Here we search among 12 crystals that contain sulfur for one with a density of 5.646 g/cm³, within 0.100 g/cm³. Each candidate is calculated in turn with PBE in the unnamed code. Each candidate comes with a known mean atomic mass, as listed below.

| candidate | structure | mean atomic mass (u) |
|---|---|---|
| MgCdS4 | P6/mmm | 44.16 |
| Ti2Te2S | R-3m | 76.60 |
| Zn5CdS6 | P3m1 | 52.64 |
| Ca2S3 | P-3m1 | 35.27 |
| SeS | C2 | 55.52 |
| MgS | rock salt | 28.18 |
| NaS6 | P6/mmm | 30.76 |
| MoS2 | I4_1/amd | 53.36 |
| Mg2S | P-3m1 | 26.89 |
| MgS | I4/mcm | 28.18 |
| Sn2TeS | P6_3/mmc | 99.27 |
| Zn3S5 | P3m1 | 44.55 |

Previous results for crystals that contain sulfur point to a simple trend, in which those with a higher mean atomic mass mostly also have a higher density. The choice of candidates follows this trend. For the first candidate, Ca2S3, the calculation gives 2.460 g/cm³. To bring the result up, we choose Ti2Te2S, whose mean atomic mass is higher at 76.60 u. The calculation gives 5.582 g/cm³. The value agrees with the target within the tolerance, and the search is complete after two runs.